A crystal with a chosen mean nearest-neighbour distance among crystals that contain lanthanum

There are 10 crystals that contain lanthanum to choose from. We want one with a mean nearest-neighbour distance of 2.2429 Å, give or take 0.0400 Å. We calculate one candidate at a time with MACE-MPA-0 in MACE.

Below is the known mean atomic mass for each candidate.

```
candidate	mean atomic mass (u)
La3TiO6 (Pm)	56.1
La2AsO2 (I4/mmm)	76.9
LaAsO4 (I4_1/amd)	46.3
LaYRu6Sn4 (P6/mmm)	109.1
LaLuO3 (P2_1/m)	72.4
LaYS3 (P3m1)	64.8
LaY2Al3O9 (Cm)	36.1
LaCuPb (P6_3/mmc)	136.6
LiLa2RuO6 (P2_1/c)	48.2
La2AlGaNi8 (P-6m2)	70.3
```

I used a trend from earlier results for crystals that contain lanthanum. In these, a higher mean atomic mass mostly comes with a larger mean nearest-neighbour distance.

1. The search begins with LaCuPb. Its mean nearest-neighbour distance is 2.9479 Å.
2. The value is too high, so the next crystal needs a lower mean atomic mass. We try LaLuO3 (72.4 u) and get 2.2506 Å.

This result is within the tolerance, so the search is over. This is the crystal we wanted.